Among 11 crystals that contain molybdenum, a crystal with a minimum direct gap of 0.48 eV, within 0.10 eV, is sought. Candidates are calculated one after the other with PBEsol in VASP.

Known values of the mean atomic mass are available for every candidate, as listed here.

```
candidate         mean atomic mass (u)
LiLaMo2O8 (I-4)                   38.8
CsMo2BO8 (P-3m1)                  38.6
TaVMoO8 (Cm)                      41.4
CaMoSnO6 (P312)                   39.0
NaLiTiMoO6 (R3)                   27.0
Li2MoGeO6 (R-3)                   27.8
AuMo2SbO8 (P2)                    53.2
La2MoO6 (P-31m)                   52.2
W3MoSe12 (P4)                     99.7
Ca2ZnMoO6 (I4/m)                  33.7
Ag2MoO4 (spinel)                  53.7
```

Among crystals that contain molybdenum, a higher mean atomic mass has mostly been found together with a smaller minimum direct gap in earlier results. The choice of the next candidate is guided by this.

A first calculation was made for AuMo2SbO8, giving 0.92 eV.

The last result lies above the target, which points to a crystal with a higher mean atomic mass. Ag2MoO4, at 53.7 u, produces 1.81 eV.

Contrary to the rule of thumb, Ag2MoO4 gave a value further from the target, which shows that the mean atomic mass does not decide the matter alone. The search was then continued. Since the result was too high, W3MoSe12 was chosen next for its higher mean atomic mass of 99.7 u. A value of 0.43 eV was obtained.

The target of 0.48 eV is met by this crystal, so the search is ended here.